### Tuning the mean nearest-neighbour distance of WMoSi4 (P2) by biaxial strain in the (001) plane

This protocol describes a search for the biaxial strain in the (001) plane at which the mean nearest-neighbour distance of WMoSi4 (P2) equals 2.4991 Å within 0.0030 Å. All runs use PBEsol in VASP. For this question, only the settings -2.4, -1.6, -0.8 and 0 % are open to us in the runs.

We start at 0 % and obtain 2.5539 Å. Known from physics: stretching a crystal usually moves its atoms apart. With the current value too high, the search moves to -0.8 % and obtains 2.5370 Å. From a linear estimate through the two most recent runs, the target should lie at about -2.59 %. The next run is at -2.4 %, the nearest available setting, and gives 2.5006 Å. That is close enough to the target, and no further run is needed.